The work function of NbMoO4 (single layer) as a function of biaxial strain in its plane

The goal is a work function of 7.67 eV for NbMoO4 (single layer), with a tolerance of 0.01 eV. We vary the biaxial strain in its plane and calculate each case with PBE in CP2K 2026.2. The available settings are limited to 0, +1.2, +2.4 and +3.6 %. Other settings cannot be computed.

A first calculation at 0 % gives 7.78 eV.

The first setting tried was the outermost one available. The value it produced was too high. Only one direction is left open. The next run uses +2.4 % and returns 7.71 eV.

Following the straight line through the last two runs leads to about +3.8 %. So the next run is at +3.6 %, which yields 7.67 eV.

We are now within the tolerance, and the search is complete.